**Target minimum direct gap for TiRuO3 (R3c): search over biaxial strain in the (0001) plane**

At which biaxial strain in the (0001) plane does the minimum direct gap of TiRuO3 (R3c) come to 0.42 eV, within 0.01 eV? Calculations with r2SCAN in VASP are used to answer this. Runs can be performed at -3, -2, -1 and 0 %, and at no other setting.

The search starts at 0 %, with a result of 0.64 eV. The first run used the extreme setting at one end of the available range, and its value was already too high. Only settings on one side of it could therefore bring the value down, and the next run used -2 %, which gave 0.47 eV. The linear estimate from the last two runs is about -2.6 %. The run is made at -3 %, the nearest available setting, and gives 0.43 eV. The run at -3 % gives 0.43 eV, which meets the target of 0.42 eV. The search took three runs.